Which of these 12 crystals of three elements has a maximum zone-centre phonon frequency without LO shift of 428 cm⁻¹, give or take 30 cm⁻¹? We go through them one by one, computing the maximum zone-centre phonon frequency without LO shift with PBE+D3(BJ) in GPAW 26.7.0.

Here is the bulk modulus for each candidate, taken from earlier calculations:

```json
[
  {"candidate": "HfPtS4", "structure": "P2/m", "bulk modulus (GPa)": 41.9},
  {"candidate": "Mg2AsBr", "structure": "R3m", "bulk modulus (GPa)": 29.8},
  {"candidate": "HfPtSe4", "structure": "P2/m", "bulk modulus (GPa)": 39.4},
  {"candidate": "Au2SO4", "structure": "Fddd", "bulk modulus (GPa)": 42.5},
  {"candidate": "ReSeS", "structure": "P-3m1", "bulk modulus (GPa)": 54.3},
  {"candidate": "WSeS", "structure": "P6_3mc", "bulk modulus (GPa)": 62.2},
  {"candidate": "ZrTiCl8", "structure": "P2", "bulk modulus (GPa)": 13.3},
  {"candidate": "ZnSiN2", "structure": "R3m", "bulk modulus (GPa)": 181.6},
  {"candidate": "TiPbBr6", "structure": "R3", "bulk modulus (GPa)": 12.9},
  {"candidate": "SiSeS", "structure": "P3m1", "bulk modulus (GPa)": 44.7},
  {"candidate": "CaCdI4", "structure": "C2/m", "bulk modulus (GPa)": 15.6},
  {"candidate": "PtSnS4", "structure": "C2/m", "bulk modulus (GPa)": 42.6}
]
```

Earlier results for crystals of three elements show that a higher bulk modulus mostly goes with a higher maximum zone-centre phonon frequency without LO shift, and we use that to pick the next candidate.

First up is HfPtSe4, which gives 224 cm⁻¹.

The value is too low. The next choice is therefore WSeS, which has a higher bulk modulus of 62.2 GPa, and its result is 418 cm⁻¹.

So this is the crystal we were looking for.